**The minimum direct gap of Bi2Te3 (R-3m) as a function of biaxial strain in the (0001) plane**

The aim is to find the biaxial strain in the (0001) plane that brings the minimum direct gap of Bi2Te3 (R-3m) to 0.282 eV, to within 0.004 eV. Calculations use PBE+D3(BJ) in VASP. We can run at -0.5, 0, +0.5 and +1 % only.

A first run at 0 % returns 0.255 eV.

That is too low, and one run does not show which way to go, so a second run follows at +0.5 %. It gives 0.226 eV.

A straight line through the last two runs reaches the target at about -0.47 %. The nearest available setting is -0.5 %, which gives 0.283 eV.

After three runs, -0.5 % gives 0.283 eV, which meets the target of 0.282 eV.